We look for a density of 7.86 g/cm³, within 0.10 g/cm³, among 9 crystals of space group P2/c. Each candidate gets its own PBEsol calculation in the unnamed plane-wave code. The following table gives the mean atomic mass, known in advance, for all candidates:

| candidate | mean atomic mass (u) |
|---|---|
| LuTaO4 | 70 |
| NiWSe4 | 93 |
| ZrTiO4 | 34 |
| NbMnO4 | 35 |
| LuNbO4 | 55 |
| CaCuAuSn2 | 108 |
| NbMoAs4 | 81 |
| HfTiO4 | 48 |
| NiWS4 | 62 |

We rely on a trend seen in crystals of space group P2/c. There, the density is mostly higher when the mean atomic mass is higher. The trend applies only to crystals of space group P2/c. For the first candidate, HfTiO4, the density is 6.37 g/cm³. The value falls short. A higher mean atomic mass should help, so LuTaO4 (70 u) is next. It gives 9.90 g/cm³. A straight line through the last two results puts the target at a mean atomic mass of about 57 u. Of the remaining candidates, LuNbO4 comes nearest, at 55 u. It gives 7.89 g/cm³. Its result meets the target of 7.86 g/cm³. This crystal is the answer.